# Screening films that contain molybdenum for a wanted work function

Goal: among 8 films that contain molybdenum, find one with a work function of 4.62 eV (tolerance 0.05 eV). Each candidate is calculated separately in CP2K 2026.2 at the rev-vdW-DF2 level. From previous calculations, the mean nearest-neighbour distance of each candidate is listed below.

\begin{tabular}{lrrr}
\hline
candidate & crystal structure & film & mean nearest-neighbour distance (Å) \\
\hline
MoN(11-20) & WC type & 10.0 Å & 2.1429 \\
MoSiGe(001) & – & 8 Å, Ge at the surface & 2.6186 \\
WMo2(001) & Fmmm & 6.7 Å & 2.6735 \\
AlMoSi(001) & – & 8 Å, Al at the surface & 2.6013 \\
Nb2Mo3(100) & C2/m & 6.5 Å & 2.6287 \\
MoSiAs(001) & – & 8 Å, As at the surface & 2.6353 \\
WMo(010) & Cmmm & 8.9 Å & 2.6769 \\
MoSi2(001) & – & 8 Å, Si at the surface & 2.5723 \\
\hline
\end{tabular}

For films that contain molybdenum, earlier results link a larger mean nearest-neighbour distance with a larger work function in most cases. Candidates are picked with this in mind. Run 1 is MoSiGe(001). Result: 4.77 eV. The result is above target. Next comes MoSi2(001), whose mean nearest-neighbour distance is smaller at 2.5723 Å, and it gives 4.64 eV. Close enough to 4.62 eV, so this crystal is the answer. Stopped after two runs.